Search for a target density of states near the Fermi level among crystals of space group P-6m2 that contain germanium

The density of states near the Fermi level of 8 crystals of space group P-6m2 that contain germanium is calculated one candidate after another with LDA in VASP, until one is within 0.04 states/eV per atom of 0.45 states/eV per atom. The calculations used crystal structures relaxed with PBEsol. The table lists the mean atomic mass of the candidates, which is already available.

\begin{tabular}{lr}
\hline
candidate & mean atomic mass (u) \\
\hline
Ni3Ge2 & 64.27 \\
Co4PtGe & 83.91 \\
Mn2Co2SiGe & 54.74 \\
Co4GeSn & 71.18 \\
TiCo4Ge & 59.37 \\
Ge3C & 57.48 \\
Co4NiGe & 61.18 \\
Ru2GeO & 72.69 \\
\hline
\end{tabular}

Among crystals of space group P-6m2 that contain germanium, a higher mean atomic mass has mostly gone together with a higher density of states near the Fermi level in earlier results, and the choice was made accordingly. The first calculation is for Co4PtGe and gives 1.31 states/eV per atom. Since the value is too high, the next candidate should have a lower mean atomic mass. Ni3Ge2 (64.27 u) is chosen and gives 0.46 states/eV per atom. This crystal is therefore the one that was looked for.